A target mean nearest-neighbour distance among crystals that contain indium

Which of these 14 crystals that contain indium has a mean nearest-neighbour distance of 2.6731 Å, give or take 0.0200 Å? We go through them one by one, computing the mean nearest-neighbour distance with PET-OMat-S in UPET. Here is the mean atomic mass for each candidate, known before we start:

| candidate | mean atomic mass (u) |
|---|---|
| Ga2InN3 (Imm2) | 49.4 |
| InAuSeS (R3m) | 105.7 |
| In4Au (Ccce) | 131.2 |
| Al3In5Sb6As2 (Pm) | 96.0 |
| Lu3InC (Pm-3m) | 130.3 |
| In2CuAgSe2S2 (P-4) | 77.9 |
| In2AuSb3 (Cc) | 132.0 |
| AlGa3In2Sb5As (Cm) | 95.8 |
| InCo3NiCu3 (P-6m2) | 67.6 |
| Al2InB3As6 (Cm) | 54.2 |
| InNi3 (I4/mmm) | 72.7 |
| Ga2In3As5 (C2) | 85.9 |
| Al2GaInSb4 (P1) | 90.7 |
| In5SbAs4 (I-4m2) | 99.6 |

So, going by earlier results for crystals that contain indium, a higher mean atomic mass mostly means a larger mean nearest-neighbour distance, and that is how the candidate is chosen.

First up is InCo3NiCu3, which gives 2.5169 Å. Since that is too low, Ga2In3As5, with a higher mean atomic mass of 85.9 u, is next. Result: 2.5510 Å. We're below the target, so we pick In5SbAs4, whose mean atomic mass of 99.6 u is higher. That gives 2.7074 Å. Following a straight line through the last two results lands at a mean atomic mass near 96.6 u. Al3In5Sb6As2, at 96.0 u, is the nearest remaining match, and it gives 2.6802 Å. That settles it: this crystal is the one we were looking for.